The aim is to find the strain along [100] under uniaxial stress at which the volume per atom of Ti2NiSe2S2 (Cm) reaches 17.162 Å³, within 0.010 Å³. This is determined with PET-OMat-S calculations in UPET. Runs are available at -3, -2, -1 and 0 % and at no intermediate or further settings.

The run at 0 % is the first and gives 17.308 Å³. The result so far is too high. Since stretching a crystal usually gives it more volume, the next run used −2 %, which gave 17.162 Å³. The result is within the tolerance, which ends the search. In total, two runs were needed.